Searching among crystals that contain sulfur for a chosen volume per atom

The question here is which of 14 crystals that contain sulfur has a volume per atom of 18.589 Å³, to within 0.400 Å³. I calculated the volume per atom of the candidates one after another with LDA, using SIESTA 5.4.2. The table below gives the known mean atomic mass of every candidate.

| candidate | structure | mean atomic mass (u) |
|---|---|---|
| TaInSe2S2 | Pm | 86.3 |
| Pb8Se5S3 | P2/m | 134.3 |
| Sb4Te3S3 | C2/m | 96.6 |
| TaS2 | R3m | 81.7 |
| LiGeBS4 | I-4 | 31.2 |
| LiScS2 | P-6m2 | 29.0 |
| TaBiS4 | P2/m | 86.4 |
| Ta2PdS6 | C2/m | 73.4 |
| ZrS2 | Pa-3 | 51.8 |
| ZnCu2GeSe2S2 | Fmm2 | 60.9 |
| Zn2SeS | Cm | 60.4 |
| AgHS | Pmc2_1 | 47.0 |
| Sn2TeSeS2 | P3m1 | 84.7 |
| PtReS4 | P2/m | 84.9 |

Earlier results for crystals that contain sulfur show that those with a higher mean atomic mass mostly have a larger volume per atom. I used this trend to guide the choice of candidates.

I started the search with TaInSe2S2, whose volume per atom came out as 22.358 Å³. The result lies above the target, which calls for a lower mean atomic mass. I took Zn2SeS, at 60.4 u, and its calculation gave 20.562 Å³. A linear estimate from the last two results places the target near a mean atomic mass of 31.9 u. The nearest remaining candidate is LiGeBS4, with 31.2 u, which gave 18.333 Å³. This matches the target of 18.589 Å³ within the tolerance, so the search ended here after three runs.